# Finding the share of P replaced by As that gives InP (zinc blende) a chosen lattice parameter a

For InP (zinc blende), a lattice parameter a of 6.090 Å is targeted, with a tolerance of 0.010 Å. The share of P replaced by As is varied, and each setting is calculated with PBEsol in Quantum ESPRESSO. Only the settings 0, 25, 50, 75 and 100 % are accessible in the calculations.

At 0 %, the result is 5.873 Å. The first run was made at an extreme setting. Its result was too low. This left only the settings on one side as candidates. The next choice was 50 %, which gave 5.979 Å. The change was in the right direction but insufficient. The search continues at 75 %, which yields 6.036 Å. A linear estimate from the last two results points to about 99 %. The run at 100 %, the closest available setting, gives 6.090 Å. This value is within the tolerance. The search ends after four runs.

The complete set of runs is given below in the order of execution.

| share replaced (%) | a (Å) |
|---|---|
| 0 | 5.873 |
| 50 | 5.979 |
| 75 | 6.036 |
| 100 | 6.090 |